### Screening crystals that contain oxygen for a chosen maximum atomic spin moment

Which of 11 crystals that contain oxygen has a maximum atomic spin moment of 3.913 μB, within 0.100 μB? We calculate the maximum atomic spin moment one candidate at a time with r2SCAN+SOC in VASP. Geometries were taken from an earlier relaxation with r2SCAN. Here is the density of states near the Fermi level of each candidate, taken from earlier calculations.

| candidate | structure | DOS within 0.2 eV of the Fermi level (states/eV per atom) |
|---|---|---|
| MoO2 | P4_2/mnm | 0.21 |
| CaNiO2 | P4/mmm | 0.48 |
| TaFePb2O6 | P4/mmm | 0.11 |
| MnO | wurtzite | 0.04 |
| TiGaO3 | R3c | 0.61 |
| VO2 | rutile | 0.46 |
| TaRuPb2O6 | P4/mmm | 0.21 |
| CrAg2O2 | P-3m1 | 0.35 |
| Ba2TaFeO6 | P4/mmm | 0.15 |
| Sr2TaFeO6 | P4/mmm | 0.14 |
| VO2 | P4_2/mnm | 0.46 |

We use a trend from earlier results for crystals that contain oxygen: where the density of states near the Fermi level is higher, the maximum atomic spin moment is mostly smaller.

For CrAg2O2, the first candidate, the maximum atomic spin moment is 2.731 μB. Since the result is too low, the next candidate has a lower density of states near the Fermi level: MoO2, at 0.21 states/eV per atom, giving 1.855 μB. For MoO2, the value moved away from the target. The density of states near the Fermi level does not explain everything, so we keep searching. Since the result is too low, the next candidate has a lower density of states near the Fermi level: MnO, at 0.04 states/eV per atom, giving 4.495 μB. A line through the last two points suggests a density of states near the Fermi level of roughly 0.08 states/eV per atom. Among those left, TaFePb2O6 is closest at 0.11 states/eV per atom and gives 4.077 μB. A straight line through the last two results puts the target at a density of states near the Fermi level of about 0.14 states/eV per atom. Of the remaining crystals, Sr2TaFeO6 comes nearest (0.14 states/eV per atom). It gives 3.994 μB. That is the crystal we were after. The search ends.